Our goal is to find, among 14 crystals that contain ruthenium, a crystal with a density of states near the Fermi level of 1.334 states/eV per atom, to within 0.040 states/eV per atom. The density of states near the Fermi level is calculated with LAK in VASP, one candidate at a time. We took the structures as relaxed with PBEsol and did not relax them again. For every candidate we already know the mean atomic mass, listed below.

```
candidate   structure  mean atomic mass (u)
NiPtRu2          C2/m                113.98
V3Co2RuSi3       Imm2                 50.67
TiNiPtRu         P4mm                100.68
TaRu             R-3m                141.01
NiRhRu           I4mm                 87.56
TiGaNiRu         P4mm                 69.34
V2CoRuSi2        R-3m                 53.01
RuSiS4           Cmmm                 42.90
BaAl2RuO6         R32                 38.84
HgRu2Si        P4/mmm                107.70
PtRuO4           Cmmm                 60.02
Ru2MoCN2         P3m1                 56.35
Ru2B3        P6_3/mmc                 46.91
Sr2TiRuO6        I4/m                 42.02
```

We can use a trend from earlier results: among crystals that contain ruthenium, the mean atomic mass and the density of states near the Fermi level mostly rise together. So when the density of states near the Fermi level should be higher, we pick a candidate whose mean atomic mass is higher. We start with V2CoRuSi2, and its density of states near the Fermi level comes out as 0.842 states/eV per atom. As the result falls short of the target, NiRhRu, with a higher mean atomic mass of 87.56 u, is calculated next and gives 1.176 states/eV per atom. Linearly, the last two results point to a mean atomic mass near 103.90 u. The closest candidate still open is TiNiPtRu at 100.68 u, which gives 1.026 states/eV per atom. With TiNiPtRu we actually got further from the target, which the rule of thumb didn't predict. Clearly the mean atomic mass doesn't decide everything. As the result falls short of the target, NiPtRu2, with a higher mean atomic mass of 113.98 u, is calculated next and gives 1.316 states/eV per atom. So this crystal is the one we wanted, and we are done.